This section finds the pressure giving GeC (wurtzite) a mean nearest-neighbour distance of 1.9690 Å, within 0.0010 Å, using r2SCAN+D3(BJ) calculations in GPAW. No runs are provided outside the set 0, 1.5, 3 and 4.5 GPa.

Run 1: 0 GPa, result 1.9710 Å. 3 GPa is chosen next. The value so far is too high, and pressure usually brings the atoms closer together. The run with 3 GPa gives 1.9615 Å. The target falls between the values obtained at 0 GPa and 3 GPa, so the next run is at 1.5 GPa. Result: 1.9662 Å. Result: no setting within the tolerance. Neighbouring settings 0 GPa and 1.5 GPa give values on either side of 1.9690 Å. The nearer one is 0 GPa, at 1.9710 Å. Interpolating linearly, 1.9690 Å would be reached at about 0.6 GPa.